You wanted to know at which share of N replaced by Ge NbN (I4_1md) has a distance to the site's neighbours of 2.3812 Å, to within 0.0030 Å. I ran LDA in Quantum ESPRESSO 7.5 at several settings to find out. Keep in mind that the calculations can only be done at 0, 5.56, 10 and 25 %.

The first run, at 5.56 %, gave 2.3714 Å.
It came out too low. To find out which way to go, I ran 10 % as well and got 2.3798 Å.
That was close enough, so the search ended after two runs.